### Searching films that contain selenium for a target ionisation energy

The task is to find, among 11 films that contain selenium, one with an ionisation energy of 6.10 eV, to within 0.07 eV. Each candidate needs its own PBEsol calculation in VASP.

The table below lists the band gap of each candidate, taken from earlier calculations.

```
candidate           crystal structure    film  band gap (eV)
ZnCdSe2(010)                       Cm   8.3 Å           1.73
GeSb2Te2Se2(0001)                R-3m  13.0 Å           0.39
MgZnSe2(10-10)                 P6_3mc   7.1 Å           1.58
In2CuAgTe2Se2(100)                 C2  15.2 Å           0.69
Al6SeC3S2(10-10)                 P31m  10.4 Å           1.53
SnPbSeS(11-20)                    R3m   6.3 Å           0.30
Ca4Sb2Se(11-20)                 P-6m2   7.4 Å           0.67
Cd3Se2S(010)                   Cmc2_1  11.0 Å           1.23
LaBiSe2O(100)                  P4/nmm   8.2 Å           0.73
LiInSe2(010)                   Pna2_1   4.2 Å           2.28
Zn2CdSeS2(11-20)                 P3m1   5.9 Å           2.01
```

The choice follows a trend from earlier results for films that contain selenium. Where the band gap is larger, the ionisation energy is mostly higher as well.

1. For Ca4Sb2Se(11-20), the first candidate, you obtain 3.67 eV.
2. Too low, so you choose LiInSe2(010), whose band gap is larger at 2.28 eV. The calculation gives 6.19 eV.
3. Joining the last two results by a straight line, you expect the target at a band gap of about 2.22 eV. You pick Zn2CdSeS2(11-20), at 2.01 eV, and get 5.87 eV.

After three runs, the search stops. The results and the search rule put the band gap of the wanted crystal between 2.01 eV and 2.28 eV. No untried candidate falls in this window, so the search returns no crystal. Of all results, LiInSe2(010) comes closest, with 6.19 eV.